The task is to find a crystal among 8 crystals of two elements whose static permittivity is 8.3. A deviation of 0.1 is allowed. We calculate one candidate after another with PBE+D4 in VASP.

Previous calculations provide the band gap for all candidates. They are listed in the following table.

```
candidate    structure  band gap (eV)
BN         zinc blende            4.5
MgCl2        CdI2 type            5.6
MgI2         CdI2 type            3.5
NaH          rock salt            3.8
AlN           wurtzite            4.3
SrF2          fluorite            6.8
MgBr2        CdI2 type            4.4
AlN        zinc blende            3.3
```

Among crystals of two elements, a larger band gap mostly goes with a lower static permittivity. This is known from earlier results. It guides the choice of candidates.

The first calculation is for MgBr2. It gives 6.2.

We are below the target. Next is AlN (zinc blende), with a smaller band gap of 3.3 eV. Its result is 8.4.

The result is close enough to the target. This crystal is the answer.